Question: which of 8 crystals with the cubic perovskite structure that contain fluorine has a band gap of 8.102 eV, within 0.300 eV? Method: MS2 in GPAW, one candidate per run. The geometries used here come from an earlier relaxation with r2SCAN.

For all candidates, the mean atomic mass is known in advance. It is listed here.

```
candidate  mean atomic mass (u)
RbFeF3                    39.66
RbNiF3                    40.23
RbMnF3                    39.48
BaCuF3                    51.57
RbMgF3                    33.35
BaLiF3                    40.25
KCdF3                     41.70
KMgF3                     24.08
```

Earlier data on crystals with the cubic perovskite structure that contain fluorine link the mean atomic mass to the band gap. A higher mean atomic mass there mostly means a smaller band gap. This directs the search. First candidate: RbNiF3, with a band gap of 3.003 eV. This is too low. A crystal with a lower mean atomic mass is next: KMgF3, with 24.08 u. It gives 7.907 eV. This crystal is the match. The search took two runs.